Locating a desired transverse speed of sound among crystals of space group C2

I searched 14 crystals of space group C2 for a transverse speed of sound of 2.532 km/s within 0.090 km/s. The transverse speed of sound of each candidate was computed individually with PBEsol in VASP 6.6.1. The volume per atom of each candidate is known from earlier calculations and is listed in the following table.

\begin{tabular}{lr}
\hline
candidate & volume per atom (Å³) \\
\hline
Si2CO6 & 10.367 \\
Li2Ga2TeO3 & 17.123 \\
MgZn3Si4O12 & 11.040 \\
Li2Ga2TeS3 & 21.763 \\
Cd2As3P & 23.878 \\
In3Cu5O4 & 16.146 \\
MgZn2Cd3S6 & 22.443 \\
AlAgAs2P2 & 20.358 \\
ZnBeGe2As2P2 & 19.682 \\
Na3LiAl4O8 & 12.149 \\
LuScSi2O7 & 11.876 \\
Ta4As3P & 16.669 \\
Ga3AsP2O12 & 13.262 \\
Te8O & 29.020 \\
\hline
\end{tabular}

Among crystals of space group C2, a larger volume per atom has mostly gone with a lower transverse speed of sound in earlier results. This guided the choice of candidates.

A first calculation for Te8O gave 1.631 km/s.

To bring the value up, I chose Cd2As3P, whose volume per atom is smaller at 23.878 Å³. Its result was 1.990 km/s.

From the last two results, a linear estimate pointed to a volume per atom of about 16.115 Å³. Among the remaining candidates, In3Cu5O4 was closest, with 16.146 Å³, and its result was 1.009 km/s.

With In3Cu5O4, the value moved away from the target instead of toward it, so the volume per atom cannot be the only factor. As the result was below the target, the next candidate needed a smaller volume per atom. MgZn3Si4O12, with 11.040 Å³, gave 3.736 km/s.

A straight line through the last two results put the target at a volume per atom of about 13.294 Å³. Of the remaining candidates, Ga3AsP2O12 came nearest (13.262 Å³) and gave 2.551 km/s.

That places the crystal within the tolerance, and the search among the candidates ended there.